The pressure is sought at which the Drude plasma energy of Pt (fcc) comes to 9.00 eV, within 0.01 eV. The Drude plasma energy is calculated with PW91 in SIESTA. Before these calculations, the structures had been relaxed with PBEsol. Given: calculations can be carried out at 0, 1.5, 3 and 6 GPa and at no intermediate or further setting.

Run 1 (0 GPa): 8.81 eV. The starting setting was at one end of the range, and it fell short. Hence only settings on the opposite side are left, and 3 GPa is tried next, giving 8.90 eV. The last two runs, joined by a straight line, put the target near 6.3 GPa. Run at 6 GPa, the closest available: 9.00 eV. This is within the tolerance, and the search ends.